# Going through films that contain manganese to hit a chosen surface energy

We're looking among 10 films that contain manganese for one with a surface energy of 2.29 J/m², to within 0.08 J/m². We work through them one by one, using PBEsol in VASP.

For each candidate, the mean nearest-neighbour distance is already known from earlier calculations, as shown in the table.

| candidate | crystal structure | film | mean nearest-neighbour distance (Å) |
|---|---|---|---|
| Mn2Cu3(100) | C2/m | 11.0 Å | 2.5056 |
| Mn3Sn(0001) | P6_3/mmc | 6.4 Å | 2.5306 |
| KMnFeAs2(110) | Cmme | 4.9 Å | 2.4467 |
| Mn3AuPd2(010) | Cmmm | 18.1 Å | 2.6823 |
| MnNi3(111) | Cu3Au type | 8.1 Å | 2.4462 |
| Mn2AlAu(110) | Pmmm | 6.7 Å | 2.6412 |
| MnZnTe2(11-20) | R3m | 8.7 Å | 2.6131 |
| MnCoSn2(110) | Heusler | 6.7 Å | 2.6760 |
| MnCoP(010) | Pnma | 5.1 Å | 2.2113 |
| MnCdTe2(11-20) | P3m1 | 4.5 Å | 2.6723 |

Earlier results for films that contain manganese show that those with a larger mean nearest-neighbour distance mostly have a lower surface energy. We can use that to guide the choice.

First up is MnCoSn2(110): 0.50 J/m². Too low. Next is MnNi3(111), whose mean nearest-neighbour distance is smaller at 2.4462 Å, and it gives 2.39 J/m². A linear estimate from the last two runs points to a mean nearest-neighbour distance of around 2.4584 Å. So next is KMnFeAs2(110), at 2.4467 Å, and the result is 1.04 J/m². If you put the results so far next to the rule that guided the search, the window for mean nearest-neighbour distance is 2.4462 Å to 2.4467 Å. That's where the crystal we're after should be. The trouble is that none of the remaining candidates lands there. Our nearest result is for MnNi3(111): 2.39 J/m².